Using SevenNet-l3i5+D3(BJ) in SevenNet, we searched among 10 crystals of space group P3m1 for one whose elastic constant C11 is 113.3 GPa, allowing a deviation of 3.0 GPa, and calculated the candidates one by one.

The table below lists the mean nearest-neighbour distance of the candidates, taken from calculations carried out earlier.

```
candidate,mean nearest-neighbour distance (Å)
Ga3InTe4,2.624
LaLuO3,2.276
Al4BiAs3,2.502
AlIn2As3,2.552
Hf4SeS7,2.541
GaAlP2,2.355
Ga4TeSe3,2.490
Zn2PBr,2.376
GeSeS,2.473
Ge2SeS3,2.439
```

The selection was guided by the trend seen earlier for crystals of space group P3m1, in which a larger mean nearest-neighbour distance mostly comes with a lower elastic constant C11. For LaLuO3, the first candidate, the elastic constant C11 turned out to be 201.7 GPa. The result was too high. We therefore chose a candidate with a larger mean nearest-neighbour distance, Ga4TeSe3 with 2.490 Å, and obtained 63.2 GPa. From a linear estimate based on the last two results we expected the target near a mean nearest-neighbour distance of 2.413 Å, so we took Ge2SeS3, the closest remaining candidate at 2.439 Å, and obtained 123.4 GPa. A linear estimate from the latest two points places the target at a mean nearest-neighbour distance of about 2.448 Å, and GeSeS, whose mean nearest-neighbour distance of 2.473 Å is closest among those left, gave 113.5 GPa. That matches the target of 113.3 GPa, and the search was complete.